For SiSn (R-3m), the biaxial strain in the (11-20) plane is to be found at which the maximum zone-centre phonon frequency without LO shift comes to 413.95 cm⁻¹, with a tolerance of 2.00 cm⁻¹. The runs are done with PET-OMat-S in UPET. Only the settings -1, 0, +1 and +2 % can be used for the runs.

The search is started at 0 %, where 434.89 cm⁻¹ results. This is too high, and with one run it is not yet known which way to go. A second run is made at -1 %, giving 445.23 cm⁻¹.

A straight line through the last two runs reaches the target at about +2.0 %. The nearest available setting, +2 %, gives 413.05 cm⁻¹. The result lies close enough to the target, and no further runs are needed. In total, three runs were made.